The aim is to find, among 12 crystals that contain silver, one with a mean nearest-neighbour distance of 2.6349 Å to within 0.0300 Å. Candidates are calculated one after another using LDA in the unnamed plane-wave code.

Listed below is the mean atomic mass of each candidate, known before the search.

<table>
<tr><th>candidate</th><th>structure</th><th>mean atomic mass (u)</th></tr>
<tr><td>Cu3Ag3Sn2</td><td>Pmm2</td><td>94.0</td></tr>
<tr><td>Cu2Ag2PCl</td><td>P4mm</td><td>68.2</td></tr>
<tr><td>AlAgTe2</td><td>I-42d</td><td>97.5</td></tr>
<tr><td>Mg2AgAu</td><td>Heusler</td><td>88.4</td></tr>
<tr><td>GaAgSeO</td><td>R3m</td><td>68.1</td></tr>
<tr><td>TiAg</td><td>P4/nmm</td><td>77.9</td></tr>
<tr><td>AlAgO2</td><td>P3m1</td><td>41.7</td></tr>
<tr><td>LaAgSO</td><td>P3m1</td><td>73.7</td></tr>
<tr><td>Ca2AgAu</td><td>Heusler</td><td>96.2</td></tr>
<tr><td>TlAg</td><td>P4/mmm</td><td>156.1</td></tr>
<tr><td>LiAg</td><td>P4/mmm</td><td>57.4</td></tr>
<tr><td>AlAgS2</td><td>P3m1</td><td>49.7</td></tr>
</table>

For crystals that contain silver, earlier results indicate that the mean nearest-neighbour distance is mostly larger where the mean atomic mass is higher. This trend guides the choice.

As a starting point, Ca2AgAu is calculated, giving a mean nearest-neighbour distance of 3.0634 Å. Since the result exceeds the target, the next candidate is LiAg, with a lower mean atomic mass of 57.4 u. Its result is 2.6410 Å. With this value inside the tolerance, the search is complete after two runs.